Among 12 crystals of space group Fm-3m that contain oxygen, I looked for one with a band gap of 1.67 eV, give or take 0.20 eV. Each candidate was calculated separately with r2SCAN+D3(BJ) in the unnamed code.

Earlier calculations give the following formation energy for the candidates:

```
candidate,formation energy (eV/atom)
Ba2AlRuO6,-2.58
Ba2TiSiO6,-3.19
Sc6In2O,-1.08
Ba2ZrPdO6,-2.68
Sr2ZrPdO6,-2.67
Ba2LaSbO6,-2.91
Ba2TaAlO6,-3.35
Ba2LuSbO6,-3.02
SrMgTi2O6,-3.14
KLiTa2O6,-2.87
Ca2AlRuO6,-2.61
TiCd2SiO6,-2.31
```

For crystals of space group Fm-3m that contain oxygen, earlier results suggest that those with a higher formation energy mostly have a smaller band gap. That helps narrow down which candidate to try.

Starting with Ba2AlRuO6, the calculated band gap is 0.61 eV. Too low means going to a lower formation energy. For Ba2LaSbO6 (formation energy -2.91 eV/atom) the result is 4.96 eV. A straight-line fit to the last two points suggests a formation energy of about -2.66 eV/atom. That makes Sr2ZrPdO6 (-2.67 eV/atom) the best remaining pick, and it comes out at 1.77 eV. It's within the tolerance, so this is the one. Total: three runs.